### Searching sheets that contain antimony for a chosen ionisation energy

The task is to find which of 12 sheets that contain antimony comes to an ionisation energy of 4.815 eV, allowing 0.040 eV. The candidates are calculated with LDA in VASP 6.6.1, one at a time.

The following table shows the mean nearest-neighbour distance of the candidates, which is known from earlier calculations.

| candidate | form | mean nearest-neighbour distance (Å) |
|---|---|---|
| SbSBr | single layer | 2.7379 |
| BiSbSe3 | single layer | 2.8306 |
| Sb4Te3S3 | single layer | 2.6721 |
| BiSbTeSe2 | single layer | 2.8507 |
| BiSb3Se6 | single layer | 2.7927 |
| Sb4Se5S | single layer | 2.6022 |
| Sb2Te3 | 3 layers | 3.0121 |
| BiSb3S6 | single layer | 2.6522 |
| BiSb3Te6 | single layer | 2.9952 |
| GeSb2Te4 | single layer | 2.9368 |
| BiSbS3 | single layer | 2.6878 |
| Sb8TeSe6S5 | single layer | 2.6155 |

For sheets that contain antimony, previous calculations suggest that a larger mean nearest-neighbour distance usually goes together with a smaller value of the ionisation energy. The search made use of this trend.

BiSb3Te6 is calculated first, with a result of 5.218 eV.

The value is too high. The next choice is therefore Sb2Te3, which has a larger mean nearest-neighbour distance of 3.0121 Å, and its result is 4.834 eV.

This is within the tolerance of the target, so this crystal is the one that was looked for.